## The band gap of MgZnS2 (P3m1) as a function of share of Mg replaced by Cd

The aim is to find the share of Mg replaced by Cd that brings the band gap of MgZnS2 (P3m1) to 3.9 eV, to within 0.1 eV. Calculations use G0W0@r2SCAN in VASP. Structural relaxation was done separately, with PBEsol. Only the settings 0, 33.3, 66.7 and 100 % are available for runs.

At 100 %, the first result is 2.7 eV. Starting from an extreme setting left just one direction open once the first value proved too low. Next in line is 66.7 %, which yields 3.3 eV. Next, a linear estimate: about 33 %. The nearest available setting is 33.3 %, and it gives 3.8 eV. After three runs, 33.3 % gives 3.8 eV, which meets the target of 3.9 eV.